# Tuning the band gap of ScAl2GaN4 (P3m1) by biaxial strain in the (0001) plane

The aim is to find the biaxial strain in the (0001) plane at which the band gap of ScAl2GaN4 (P3m1) reaches 2.74 eV, within 0.01 eV. This is determined with PBEsol calculations in VASP 6.6.1. Runs are available at -1.5, -1, -0.5 and 0 % and at no intermediate or further settings.

The first calculation is done at 0 % and gives 2.90 eV. With the first run at the edge of the range giving too high a value, the search could only move in one direction. -1 % was therefore used next and gave 2.79 eV. A linear estimate from the last two results gives about -1.45 %. The closest setting that can be used is -1.5 %, and it gives 2.74 eV. This meets the target within the tolerance. The search stops here, with three runs made in total.